# Looking through crystals of space group Immm for the right Debye temperature

To find which of 11 crystals of space group Immm has a Debye temperature within 20.00 K of 554.17 K, I calculated the candidates in turn with PBEsol, using VASP. From earlier calculations, the mean nearest-neighbour distance of each candidate is already known:

```json
[
  {"candidate": "Hf2TiC3", "mean nearest-neighbour distance (Å)": 2.235},
  {"candidate": "Zr2Hf3N5", "mean nearest-neighbour distance (Å)": 2.235},
  {"candidate": "Sc4InN5", "mean nearest-neighbour distance (Å)": 2.223},
  {"candidate": "Hf3Ti2C5", "mean nearest-neighbour distance (Å)": 2.212},
  {"candidate": "Cs3HF2", "mean nearest-neighbour distance (Å)": 2.984},
  {"candidate": "TiNb2C3", "mean nearest-neighbour distance (Å)": 2.185},
  {"candidate": "NbMo3", "mean nearest-neighbour distance (Å)": 2.725},
  {"candidate": "NiCu2", "mean nearest-neighbour distance (Å)": 2.480},
  {"candidate": "Ge3SnO8", "mean nearest-neighbour distance (Å)": 1.906},
  {"candidate": "Pt2W", "mean nearest-neighbour distance (Å)": 2.718},
  {"candidate": "CaMg3H8", "mean nearest-neighbour distance (Å)": 1.957}
]
```

For crystals of space group Immm, previous results suggest that a larger mean nearest-neighbour distance tends to mean a lower Debye temperature, and I picked candidates accordingly.

The first crystal I calculated was Ge3SnO8, which gave 639.45 K. That was too high. I tried CaMg3H8 next, with a mean nearest-neighbour distance of 1.957 Å, which is larger, and found 555.32 K. So the answer is CaMg3H8, with 555.32 K. I needed two runs to get there.